The task: among 9 crystals that contain molybdenum, find a crystal with a volume per atom of 17.8 Å³, within 0.3 Å³. GPAW 26.7.0 with PBEsol calculates one candidate after another. We start from the mean atomic mass of each candidate, which the table gives:

| candidate | mean atomic mass (u) |
|---|---|
| IrMo2 (fluorite) | 128.0 |
| RuMoN2 (P-3m1) | 56.3 |
| Sr2CoMoO6 (Fm-3m) | 42.6 |
| Mo2Si3Ge (Amm2) | 58.1 |
| ZrMoGe2 (R-3m) | 83.1 |
| Co3MoSi3Ge (R3) | 53.7 |
| TaW2Mo (P4/mmm) | 161.1 |
| NbMoCN (R3m) | 53.7 |
| Mo4TeSe7 (Cm) | 88.7 |

Earlier results for crystals that contain molybdenum guide the search. In these crystals, the volume per atom is mostly larger when the mean atomic mass is higher.

A first calculation for Sr2CoMoO6 yields 12.0 Å³.

Too low, so we pick a crystal with a higher mean atomic mass, namely Mo4TeSe7 at 88.7 u. It yields 21.8 Å³.

From a straight line through the last two results, the target corresponds to a mean atomic mass of about 69.9 u. Of the crystals left, Mo2Si3Ge (58.1 u) fits best and returns 13.7 Å³.

A linear estimate gives a mean atomic mass of about 73.6 u. ZrMoGe2 comes nearest among the remaining candidates, with 83.1 u, and its result is 17.9 Å³.

With this result, the search has found the crystal it needs.